This section searches for the thickness of a film with (10-10) faces that gives Rb2SnF6 (P-3m1) an electron affinity of 2.10 eV, with a tolerance of 0.02 eV. All runs use PBE, as implemented in Quantum ESPRESSO 7.5. Calculations are available only at 5.4, 10.7, 16.1 and 21.4 Å.

We start at 21.4 Å, which gives 2.19 eV. Settings on only one side remain after the first run, at an extreme setting, returned a value that is too high. Running 10.7 Å next gives 2.09 eV. This run is within the tolerance, and the search concludes after two runs.